For Ga2PN (P4/mmm), we want the biaxial strain in the (001) plane at which its strain normal to the plane equals -1.3 % within 0.1 %. Runs with OFR2 in VASP 6.6.1 settle this. Only the settings -2.4, -1.2, +1.2 and +2.4 % were available for the calculations.

We start at +1.2 %, which gives -0.7 %. The value so far is too high. Since a crystal that is stretched in a plane usually gets thinner across it, the next setting should lie on the side that corrects this, so we try +2.4 %, which gives -1.4 %. That is close enough to the target of -1.3 %, and the search stops after two runs.